We want the strain along [001] under uniaxial stress that brings the density of Hf2NbN3 (I4/mmm) to 12.26 g/cm³, allowing 0.02 g/cm³ either way. Calculations with r2SCAN in VASP settle this. The workflow supports runs at -2.4, -1.2, 0, +1.2 and +2.4 % and at no other settings.

To begin with, we calculate at 0 % and get 12.06 g/cm³. The value so far is too low. Since stretching a crystal usually lowers its density, the next setting to try is -2.4 %, which gave 12.26 g/cm³. With that, the result is within the tolerance and the search is done.